## Search among crystals of the Cu3Au type for a crystal with a prescribed elastic constant C11

Among 9 crystals of the Cu3Au type, we searched for one with an elastic constant C11 of 189 GPa, within 6 GPa, calculating one candidate at a time with SIESTA at the LDA level.

The following table collects the formation energies of the candidates, which are known from earlier calculations.

| candidate | formation energy (eV/atom) |
|---|---|
| Fe3Sn | 0.151 |
| Mg3Sn | -0.187 |
| PdPt3 | -0.028 |
| AgMo3 | 0.368 |
| ZnAu3 | -0.138 |
| TiZn3 | -0.217 |
| NiPd3 | 0.049 |
| AgAu3 | -0.046 |
| Au3Sn | -0.026 |

Since earlier results for crystals of the Cu3Au type show that a higher formation energy mostly goes with a higher elastic constant C11, the candidates are chosen with this in mind.

The search starts with Fe3Sn, which yields an elastic constant C11 of 238 GPa.

With the result above the target, we turned to NiPd3, whose formation energy of 0.049 eV/atom is lower, and found 287 GPa.

For NiPd3, the result moved away from the target rather than toward it, indicating that more than the formation energy is at play. Being too high, this led us to a candidate with a lower formation energy, namely ZnAu3 (-0.138 eV/atom), for which the calculation gives 194 GPa.

This matches the target of 189 GPa within the tolerance, so this crystal is the one in question.